**Locating a target lattice parameter a within crystals of the NiAs type**

Among 9 crystals of the NiAs type, one with a lattice parameter a of 3.95 Å, within 0.03 Å, is sought. The lattice parameter a is calculated for one candidate at a time at the r2SCAN+rVV10 level with the unnamed code. The candidates are listed below together with their known mean atomic masses.

| candidate | mean atomic mass (u) |
|---|---|
| LaI | 132.9 |
| TiSe | 63.4 |
| NbN | 53.5 |
| TiGe | 60.2 |
| TaC | 96.5 |
| InS | 73.4 |
| ZrC | 51.6 |
| MoN | 55.0 |
| CoS | 45.5 |

The choice of candidates is guided by earlier results for crystals of the NiAs type, in which those with a higher mean atomic mass mostly show a larger lattice parameter a.

ZrC is calculated first and gives 3.36 Å.

Since this result is too low, a crystal with a higher mean atomic mass is selected next: TaC, with 96.5 u, which gives 3.12 Å.

Against the rule of thumb, TaC gives a value further from the target. The mean atomic mass is therefore not the only relevant factor, and further candidates are examined. As the result is too low, LaI is calculated next, its mean atomic mass of 132.9 u being higher. It yields 3.95 Å.

This crystal is therefore the one sought, and the search was ended after three runs.